# Finding a target volume per atom among crystals that contain indium

Among 14 crystals that contain indium, the search looks for one with a volume per atom of 20.83 Å³ (within 0.60 Å³). Each candidate is calculated separately with PET-OMAD-S in UPET 0.3.1. The table below lists the mean atomic mass of each candidate, which was known before the search began.

| candidate | structure | mean atomic mass (u) |
|---|---|---|
| GaIn3As4 | Cm | 89.23 |
| GaInN2 | Pmc2_1 | 53.14 |
| AlIn3AsP3 | Amm2 | 67.41 |
| GaIn4As5 | Imm2 | 90.36 |
| Y2AlInN4 | Pmm2 | 46.96 |
| In2TeC | R-3m | 92.31 |
| ScAl3In2N6 | P31m | 36.63 |
| Ga2In2SbAs3 | Pmm2 | 89.45 |
| InTe | Immm | 121.21 |
| LaSc4InN6 | C2/m | 43.13 |
| Al2In3P4N | R3m | 53.63 |
| InCuAu2 | P3m1 | 143.08 |
| ScAl2InN4 | P2/m | 33.72 |
| ScInN2 | Pmc2_1 | 46.95 |

Earlier results for crystals that contain indium show that those with a higher mean atomic mass mostly have a larger volume per atom. This guides the choice of candidates.

First, ScInN2 is calculated. Its volume per atom is 14.78 Å³.

That is below the target. The next candidate therefore has a higher mean atomic mass: AlIn3AsP3, at 67.41 u, which gives 24.66 Å³.

Drawing a straight line through the last two points gives a mean atomic mass of roughly 59.48 u for the target, and the nearest remaining candidate, Al2In3P4N (53.63 u), yields 21.18 Å³.

The search stops here, since this crystal is the one that was looked for.